At which biaxial strain in the (001) plane does the mean nearest-neighbour distance of Hg7Te5SeS (Cm) come to 2.6940 Å, within 0.0009 Å? We answer this with Stillinger-Weber calculations in LAMMPS. The search is limited to the settings -0.75, 0, +0.75 and +1.5 %.

At 0 %, the first run yields 2.6874 Å. The value so far is too low. We know that stretching a crystal usually moves its atoms apart. The next setting is therefore +0.75 %. It gives 2.6936 Å. This matches the target of 2.6940 Å within the tolerance. The search ends after two runs.